Finding the biaxial strain in the (001) plane that gives ZnGa2S4 (I-4) a chosen volume per atom

The aim here is a volume per atom of 21.4 Å³ for ZnGa2S4 (I-4), to within 0.1 Å³, by adjusting the biaxial strain in the (001) plane. Each trial is a calculation with PBE in SIESTA. Only the following settings can be computed: -2, -1, 0, +1 and +2 %.

At 0 %, the starting point, the result is 21.9 Å³.

The value so far is too high. Since stretching a crystal usually gives it more volume, the next setting to try is −1 %, on the side this points to. It gives 21.6 Å³.

A straight line through the last two runs reaches the target at about −1.7 %. The nearest available setting is −2 %, which gives 21.4 Å³.

The value now falls within the accepted range around the target, so the search is complete after three runs.

The table below lists every run described above, in the order in which it was carried out.

```
strain (%),volume per atom (Å³)
0,21.9
-1,21.6
-2,21.4
```